### Dependence of the minimum direct gap of ZrSn3C4 (P-43m) on strain along [001] under uniaxial stress

Using PBEsol in FLEUR, we search for the strain along [001] under uniaxial stress at which ZrSn3C4 (P-43m) has a minimum direct gap of 2.029 eV, to within 0.007 eV. Calculations are available only at 0, +0.5, +1 and +1.5 %.

The first run, at 0 %, gives 2.115 eV. At the extreme setting the first result was too high, which leaves settings on one side only. The next run, at +1 %, gave 2.028 eV. This value falls within the tolerance, and no further runs are needed.